Here the aim was a minimum optical phonon frequency of 162.7 cm⁻¹, within 3.0 cm⁻¹, among 9 crystals with the Heusler structure. Each candidate was calculated in turn at the PBE level in CP2K 2026.2.

Earlier calculations provide the volume per atom for every candidate, as given below.

\begin{tabular}{lr}
\hline
candidate & volume per atom (Å³) \\
\hline
Ta2HgMo & 18.078 \\
LiAg2Sn & 18.984 \\
Ta2ZnMo & 16.662 \\
TaAlOs2 & 14.925 \\
NbWMo2 & 16.410 \\
LiCd2Ru & 17.256 \\
Ta2CdMo & 17.945 \\
AlFe2W & 12.476 \\
Co2PdGe & 12.950 \\
\hline
\end{tabular}

The choice of the next candidate was based on earlier results for crystals with the Heusler structure, in which a larger volume per atom mostly accompanies a lower minimum optical phonon frequency.

With Ta2ZnMo as the first candidate, the minimum optical phonon frequency is 113.1 cm⁻¹. Being too low, the value calls for a smaller volume per atom. For Co2PdGe, with 12.950 Å³, the result is 161.6 cm⁻¹. No other candidates were needed, because this crystal meets the target of 162.7 cm⁻¹ within the tolerance.